### Tuning the density of HfC (rock salt): a search over biaxial strain in the (110) plane

At which biaxial strain in the (110) plane does the density of HfC (rock salt) come to 12.80 g/cm³, within 0.06 g/cm³? Calculations with PBE, run in CP2K, are used to find out. Runs can be carried out at -3, -1.5, 0, +1.5 and +3 %, and nowhere in between.

The search begins at +1.5 %, which gives 12.54 g/cm³. At this stage the result is too low. It is known that stretching a crystal usually lowers its density, so the search moved to -1.5 %, which gave 13.13 g/cm³. The last two runs, joined by a straight line, reach the target at approximately +0.2 %. The next run is therefore at 0 %, which gives 12.83 g/cm³. The result is within the tolerance, and no further runs are needed.